**What strain along [0001] under uniaxial stress gives Zn3CdTe4 (P3m1) the minimum direct gap we want?**

At which strain along [0001] under uniaxial stress does the minimum direct gap of Zn3CdTe4 (P3m1) reach 2.294 eV, give or take 0.007 eV? Calculations with PBE0 in VASP 6.6.1 can answer that. Before these calculations, the structures had been relaxed with PBE. The choice is limited to the settings that can actually be calculated, namely 0, +0.5, +1 and +1.5 %.

To begin with, a run at 0 % gives 2.341 eV. The opening run sat at one end of the range of settings, and its value was too high. With only one direction left to explore, we move to +1 %, which produces 2.276 eV. On a straight line through the last two points, the target sits at about +0.72 %. The closest setting available is +0.5 %, with a result of 2.309 eV. The search ends without a match. Settings +0.5 % and +1 % sit next to each other and bracket the target of 2.294 eV, but both results miss it by more than the tolerance. Of the two, +0.5 % comes closer, with 2.309 eV. Drawing a straight line between them puts the target at roughly +0.73 %.